At which pressure does the density of BaLiLaTeO6 (F-43m) reach 6.86 g/cm³, within 0.04 g/cm³? Calculations with PET-OMAD-S in UPET 0.3.1 answer this. Only the values 0, 4, 8 and 16 GPa can be sampled in the calculations.

At 0 GPa, the first run gives 6.38 g/cm³. The last value was too low. It is known that pressure raises the density. This points to 4 GPa as the next setting. The run gave 6.66 g/cm³.

From a straight line through the last two points, the target lies at about 6.9 GPa. The run at 8 GPa gives 6.85 g/cm³. This result lies close enough to the target of 6.86 g/cm³. The search stops after three runs.